**Tuning the change in volume per atom of Ti3Sn (P6_3/mmc) through the pressure**

The task is to find the pressure at which Ti3Sn (P6_3/mmc) has a change in volume per atom of −6.023 %. A deviation of 0.300 % is allowed. Each run uses PBEsol in GPAW 26.7.0. The calculations can be done only at 3, 6, 9 and 12 GPa.

A first run at 3 GPa gives −2.211 %.

The first run used the setting at one end of the range, and its result was too high. Only settings on one side of it are left. The next run uses 9 GPa. It gives −6.007 %.

This value is close enough to the target. No further runs are needed.